Search over share of Zn replaced by Cu for the lattice parameter a of CaZn5 (P6/mmm)

At which share of Zn replaced by Cu does the lattice parameter a of CaZn5 (P6/mmm) reach 5.0239 Å, within 0.0100 Å? Calculations with PBEsol in VASP 6.6.1 answer this. The data set covers 0, 40, 60, 80 and 100 % and no other settings.

At 40 %, the first run gives 5.2067 Å.

This is above the target, and the direction is not yet known. The next run is at 0 % and gives 5.2986 Å.

The result got worse, so the direction was wrong. We try 60 % instead and get 5.0858 Å.

The last two runs give a linear estimate of about 77 %. The next run is at 80 %, the nearest available setting. It gives 5.0615 Å.

The last step helped, but not enough. Next is 100 %. It gives 5.0291 Å.

This is close enough to 5.0239 Å. The search is complete.

The runs are listed here in the order they were made.

| share replaced (%) | a (Å) |
|---|---|
| 40 | 5.2067 |
| 0 | 5.2986 |
| 60 | 5.0858 |
| 80 | 5.0615 |
| 100 | 5.0291 |